# Picking one of the crystals that contain magnesium by its effective electron mass

Question: which of 11 crystals that contain magnesium reaches an effective electron mass of 0.38 mₑ, within 0.01 mₑ? Candidates are taken one by one and calculated with vdW-DF-C09 in SIESTA 5.4.2.

From previous calculations, the band gaps of the candidates are:

```
candidate           band gap (eV)
MgF2 (rutile)               6.843
Mg3ZnGe2O8 (R-3m)           2.128
MgZn2CdO4 (Pm)              0.861
Mg2SiO4 (spinel)            4.761
MgHgO2 (R-3m)               1.691
MgZnCd2Se4 (Cm)             1.113
MgZn5Te3S3 (P31m)           0.304
Mg2HfTiO6 (P4/mmm)          0.898
MgSn3O4 (I4mm)              1.371
Mg4SnTeSe4 (R3m)            0.628
MgCd2Cl6 (P-31m)            3.817
```

In previous results for crystals that contain magnesium, the effective electron mass is mostly larger when the band gap is larger. That trend guides which candidate to try.

The first candidate is MgF2, with an effective electron mass of 0.52 mₑ. Too high, so a smaller band gap is wanted next. Mg2SiO4, with 4.761 eV, gives 0.37 mₑ. The result is within the tolerance. This is the crystal we were searching for.